## Locating a target value of ionisation energy among films that contain bismuth

We sought, among 13 films that contain bismuth, a crystal with an ionisation energy of 4.780 eV, within 0.030 eV. The ionisation energy was calculated for one candidate at a time with PBE in GPAW 26.7.0. The structures employed here were taken from earlier relaxations performed with PBEsol.

Earlier calculations provide the band gap for every candidate. These values are collected in the following table.

```
candidate            crystal structure                    film  band gap (eV)
BiSbSe3(010)                        Cc                  11.2 Å            0.9
GaBi(110)                            –  9 Å, Bi at the surface            0.2
BiSb3(11-20)                       R3m                   6.6 Å            0.2
AgBiS2(11-20)                     R-3m                   8.3 Å            1.7
Bi3SbTe3S3(010)                     Cm                   6.3 Å            0.9
Ga2InBiSb2(11-20)                 P3m1                   4.5 Å            1.0
Bi2SeO2(101)                    I4/mmm                   3.7 Å            1.6
Al4Ga2Bi3Sb3(11-20)                  –  9 Å, Bi at the surface            0.5
NaBiS2(010)                       Fdd2                  11.6 Å            0.9
Bi2Sb2Te3S3(010)                    Cm                   4.1 Å            1.5
CdBiBrO2(010)                   P2_1/m                   8.4 Å            2.9
KBiS2(110)                      P4/mmm                  11.8 Å            0.1
Ga3Bi2P(100)                      Imm2                   8.5 Å            0.6
```

The choice of the next candidate draws on earlier results for films that contain bismuth, in which a larger band gap was mostly accompanied by a higher ionisation energy.

The first candidate is GaBi(110), for which the ionisation energy comes out at 3.837 eV. Being below the target, this result points to a larger band gap. Bi2Sb2Te3S3(010), with 1.5 eV, was therefore calculated next and gives 4.700 eV. A straight line through the last two results puts the target at a band gap of about 1.6 eV. Of the remaining candidates, Bi2SeO2(101) comes closest (1.6 eV), and it gives 4.767 eV. The search thus ends with this crystal, whose value agrees with the target of 4.780 eV within the tolerance.